### Matching a wanted density of states near the Fermi level among crystals of two elements

To find a density of states near the Fermi level of 0.30 states/eV per atom, within 0.02 states/eV per atom, among 10 crystals of two elements, we calculate the density of states near the Fermi level of single candidates in turn, with HSEsol in VASP.

For every candidate the mean atomic mass is known beforehand, and we list it below.

```
candidate    structure  mean atomic mass (u)
TiAl3           I4/mmm                    32
PdTe         NiAs type                   117
TaAl3           I4/mmm                    65
NbPt         CsCl type                   144
Pd3Sn            Fm-3m                   109
PdTe         rock salt                   117
Cu3Sn            Fm-3m                    77
Au3Sn            Fm-3m                   177
PdTe       zinc blende                   117
NbAl3           I4/mmm                    43
```

Among crystals of two elements, a higher mean atomic mass has mostly gone together with a higher density of states near the Fermi level in earlier results, and this guides our choice.

Starting with Cu3Sn, we obtain 0.16 states/eV per atom. The value lies below the target. Moving to a higher mean atomic mass, we calculate Pd3Sn, whose mean atomic mass is 109 u, and get 0.31 states/eV per atom. This value is within the tolerance, so this crystal is the one we wanted.